Which of 11 crystals that contain lead gives a Debye temperature of 183 K? We accept results within 5 K. Calculations use PET-OMAD-S in UPET 0.3.1, one candidate at a time. The table below gives the known mean atomic mass of each candidate.

```
candidate      structure  mean atomic mass (u)
SiPb2C             P-4m2                113.62
Pb5SeS4             Immm                124.32
WPbO4             I4_1/a                 75.84
PbTiO3              P4mm                 60.61
CaPbS2            P4/mmm                 77.85
Ge4SnPb            I-4m2                102.74
SrW2PbO8             I-4                 65.87
Sr4Hf4Pb4BiAs         P1                155.51
SrCa3Pb12          Im-3m                168.39
CdPbTeSe             R3m                131.55
LaPd2Pb           P4/mmm                139.74
```

We pick candidates using earlier results for crystals that contain lead. In that group, a higher mean atomic mass mostly means a lower Debye temperature.

Candidate 1 is WPbO4. It gives 224 K. Since the value is too high, we look for a higher mean atomic mass. SiPb2C has 113.62 u. It gives 218 K. The result is above the target. The next candidate should have a higher mean atomic mass. We take LaPd2Pb, whose mean atomic mass is 139.74 u, and get 140 K. The last two results suggest, by a straight line, a mean atomic mass of about 125.34 u. Among those left, Pb5SeS4 is nearest with 124.32 u. It yields 197 K. From a linear estimate, the target sits at a mean atomic mass of about 128.11 u. CdPbTeSe (131.55 u) is the closest candidate left. We get 180 K. This crystal matches the target within the tolerance. The search is done.